## Finding the biaxial strain in the (0001) plane that gives Rb2Sn2O3 (R-3m) a set density

At which biaxial strain in the (0001) plane does Rb2Sn2O3 (R-3m) reach a density of 4.439 g/cm³, within 0.006 g/cm³? PBE calculations in VASP answer this. The calculations can be run at -0.5, 0, +0.5 and +1 % and at no other setting.

A first run at +1 % yields 4.321 g/cm³.

Because stretching a crystal usually lowers its density, a value that is too low calls for 0 %. Result: 4.398 g/cm³.

The last two runs, joined by a straight line, point to about −0.53 %. At −0.5 %, the closest available, the result is 4.437 g/cm³.

The result is close enough to 4.439 g/cm³, so the search is complete after three runs.